The band gap across crystals that contain barium and the search for a target value

We search 10 crystals that contain barium for one with a band gap of 0.63 eV to within 0.10 eV. Candidates are calculated one after another using LDA in the unnamed code. Earlier calculations provide the formation energy for every candidate. These values are collected below.

| candidate | formation energy (eV/atom) |
|---|---|
| BaCoO2 (P3_121) | −1.91 |
| Ba2Se3S (Pc) | −1.46 |
| Ba2SrCaTi4O12 (I4/mmm) | −3.51 |
| Ba2Br2O (Ibam) | −2.76 |
| BaGe (Cmcm) | −0.68 |
| Ba3HfO5 (I4/mcm) | −3.19 |
| Ba2SrCo3O6 (C2) | −1.92 |
| BaVS3 (P6_3/mmc) | −1.57 |
| Ba2TiSnO6 (P4mm) | −3.04 |
| Ba3VO5 (I4/mcm) | −2.99 |

For crystals that contain barium, earlier results indicate that the band gap is mostly smaller when the formation energy is higher. The search makes use of this.

The search begins with BaGe. Its band gap is 0.00 eV. With the result below the target, we continue with Ba2Se3S, whose formation energy is lower at −1.46 eV/atom. It gives 0.63 eV. This value agrees with the target of 0.63 eV within the tolerance, so this crystal is the one looked for.